## Protocol: setting the density of TiSi2 (Fddd) through the pressure

We look for the pressure that brings the density of TiSi2 (Fddd) to 4.253 g/cm³ within 0.008 g/cm³, calculating with PBEsol in VASP 6.6.1. Calculations are available only at the following settings: 0, 1.5, 3 and 6 GPa.

At 6 GPa, the starting point, the calculation gives 4.330 g/cm³. The value so far is too high. Since pressure raises the density, the next run moves to 1.5 GPa, which gives 4.215 g/cm³.

Assuming a straight-line dependence through the last two runs, the target would be met at about 3.0 GPa. At 3 GPa, the nearest available setting, the result is 4.254 g/cm³. With this the target of 4.253 g/cm³ is met within the tolerance, and the search is complete.